### MoTe2 (P6_3/mmc): setting the band gap by adjusting the number of layers

To find the number of layers at which MoTe2 (P6_3/mmc) has a band gap of 1.11 eV (within 0.02 eV), I did a series of LDA runs with FLEUR. For the geometries, I used structures that had been relaxed with rev-vdW-DF2 beforehand. The set-up only allows runs at 1, 2, 3 and 4 layers, so I can't check any intermediate values.

I started at 4 layers, which gave 0.80 eV.

The first run used a setting at one end of the range, and its result was too low. That leaves only the settings on one side, so I tried 3 layers next, which gave 0.86 eV.

The change was in the right direction, only too small. The next run, further on at 2 layers, gave 0.98 eV.

Still short of the target, though heading the right way, so I pushed on to 1 layer and got 1.11 eV.

That falls within the tolerance, so no further runs were needed.